This search goes through 14 crystals of space group P3m1 until one reaches a maximum zone-centre phonon frequency without LO shift of 1068.16 cm⁻¹ within 20.00 cm⁻¹. Calculations use SevenNet-0 in SevenNet 0.13.0, one candidate at a time.

Previous calculations provide the mean nearest-neighbour distance of every candidate, as listed below.

```
candidate    mean nearest-neighbour distance (Å)
Mg5HgSe2S4                                 2.499
InBN2                                      1.730
CoNiMoSi6                                  2.320
GaSbN2                                     2.029
Al3NiAg                                    2.495
SnPb2SeS2                                  2.992
SrLiLaNb3O9                                2.140
Li3LaAsP                                   2.661
ZnCdHgS3                                   2.464
Ni3PtTe3Se                                 2.630
MgZn5Cd2Se8                                2.519
NbMo2CN2                                   2.174
ZrHfTiN3                                   2.214
ZrHfSnS6                                   2.673
```

Previous results for crystals of space group P3m1 show mean nearest-neighbour distance and maximum zone-centre phonon frequency without LO shift moving in opposite directions in most cases, with a larger mean nearest-neighbour distance usually paired with a lower maximum zone-centre phonon frequency without LO shift. This guides the selection.

The search begins with Ni3PtTe3Se, whose maximum zone-centre phonon frequency without LO shift is 196.85 cm⁻¹. Since the value is too low, we choose InBN2, whose mean nearest-neighbour distance is smaller at 1.730 Å. The result is 1066.32 cm⁻¹. This is the crystal the search was looking for.